For PtBi2 (I4/mmm), the aim is to find the biaxial strain in the (001) plane at which the density becomes 13.99 g/cm³, within 0.02 g/cm³. This was done with PBE+D3(BJ), using VASP. I should say that runs are possible at -1, 0, +1 and +2 % and at nothing in between.

The first run, at +2 %, gave 13.79 g/cm³. Up to now the value is too low. It is known that stretching a crystal usually lowers its density. Following that, the search moves on to 0 %, where the result is 14.00 g/cm³. That meets the target within the tolerance, so there was no need to go further. In all, the search used two runs. Interpolating between the runs, exactly 13.99 g/cm³ would be reached at about +0.10 %.